I was looking for one among 13 crystals that contain silicon with a maximum zone-centre phonon frequency without LO shift of 799.6 cm⁻¹, to within 30.0 cm⁻¹. Each candidate was calculated in turn in MACE 0.3.16 using MACE-MPA-0+D3(BJ). The table below lists the mean nearest-neighbour distance of each candidate, taken from earlier calculations.

| candidate | structure | mean nearest-neighbour distance (Å) |
|---|---|---|
| Si3GeO8 | Cmmm | 1.79 |
| Mg2SiGeN4 | I-4 | 1.85 |
| Sc2SiGeO7 | Cm | 1.76 |
| Hf2SiGeO8 | R3m | 1.73 |
| SiGeSn2O8 | C2 | 1.75 |
| SiGe2PbO8 | Cmmm | 1.88 |
| ZrHfTiSiSe8 | I-4 | 2.46 |
| SiPbI6 | C2 | 2.75 |
| MgSiAs2O8 | Amm2 | 1.74 |
| Hf2SiSnO8 | I-4m2 | 1.85 |
| SnSiO4 | C2/c | 1.72 |
| MgZnSi2O6 | R3 | 1.82 |
| ZrHfTiSiS8 | I-4 | 2.30 |

In earlier results for crystals that contain silicon, the maximum zone-centre phonon frequency without LO shift was mostly lower when the mean nearest-neighbour distance was larger, which I used to pick the next candidate.

My first pick was SiGeSn2O8, with a result of 937.2 cm⁻¹.

That was too high, so I took a crystal with a larger mean nearest-neighbour distance next: SiGe2PbO8, with a mean nearest-neighbour distance of 1.88 Å. It gave 765.5 cm⁻¹.

The result fell short, so the next pick was Mg2SiGeN4, which has a smaller mean nearest-neighbour distance (1.85 Å). That gave 803.0 cm⁻¹.

Since that was close enough to 799.6 cm⁻¹, this crystal was the one sought.